This record addresses the following question: which of 14 crystals that contain gallium has an elastic constant C13 of 46.9 GPa, within 3.0 GPa? The elastic constant C13 is calculated for one candidate at a time with MACE-MPA-0+D3(BJ) in MACE.

Values of volume per atom from earlier calculations are available for all candidates and are shown here.

```
candidate   structure  volume per atom (Å³)
Al5GaN6          P3m1                  10.6
Lu2GaInSe6      P-6m2                  26.3
Y2GaInO6           R3                  13.0
Al6GaP7           R3m                  20.2
Ga2TeSe          P3m1                  26.9
Al2GaInS6          R3                  18.4
Sc2GaInO6         R-3                  12.2
Ga2TeSe           R3m                  27.0
NbGaO4          P-4m2                  10.5
Y2AlGa2N5        R-3m                  11.1
AlGaCu2O4        R-3m                  10.6
Ga6As5N          P3m1                  21.0
GaAlAs2         P-4m2                  22.9
Al2GaIn3N6       P3m1                  13.2
```

The choice of candidate is guided by earlier results for crystals that contain gallium: where the volume per atom is larger, the elastic constant C13 is mostly lower.

AlGaCu2O4 is taken first. Its elastic constant C13 comes out as 94.9 GPa. The value is above the target. Next comes a crystal with a larger volume per atom: Ga6As5N, at 21.0 Å³. Its result is 47.1 GPa. The result is close enough to 46.9 GPa, so this is the crystal that was looked for. The search took two runs.